# GaInSnO5 (P2/m): the biaxial strain in the (001) plane required for a specified volume per atom

The aim was to find the biaxial strain in the (001) plane at which the volume per atom of GaInSnO5 (P2/m) reached 12.647 Å³ within 0.030 Å³. This was determined from PET-MAD-S 1.6 calculations in UPET. The grid of settings comprised -4.5, -3, -1.5 and 0 % only.

Starting at -4.5 %, we obtained 12.245 Å³. The result was too low. It is known that stretching a crystal usually gives it more volume. The search therefore moved to -1.5 %, and this run gave 12.641 Å³. This was within the tolerance, and the search ended.